I want to find the biaxial strain in the (001) plane at which BaAsF (Cmcm) has a volume per atom of 22.989 Å³, within 0.080 Å³. For this, I run HSEsol+SOC calculations in the unnamed code. I can run the calculations only at the following settings: -2, -1, 0, +1 and +2 %.

My first calculation is at 0 %, with a result of 23.356 Å³. The result so far is too high. Since stretching a crystal usually gives it more volume, I move to −1 %, which gives 22.958 Å³. That meets the target of 22.989 Å³ within the tolerance, and the search ends after two runs.